The biaxial strain in the (001) plane at which Ti2VWSi4 (Pmm2) reaches the density of states near the Fermi level I was after

My question here is simple: what biaxial strain in the (001) plane brings the density of states near the Fermi level of Ti2VWSi4 (Pmm2) to 0.603 states/eV per atom, give or take 0.005 states/eV per atom? To find out, I ran PBE calculations in VASP. Only the following settings could be computed: -2.25, -1.5, -0.75 and 0 %.

At 0 %, the result is 0.510 states/eV per atom.

Because I had started at an extreme setting and fallen short, there was only one direction left to go. I moved to -0.75 % and obtained 0.541 states/eV per atom.

A straight line through the last two runs reaches the target at about -2.25 %. The nearest setting available is -2.25 %, and it gives 0.601 states/eV per atom.

Since this is within the tolerance, there was no need for another run.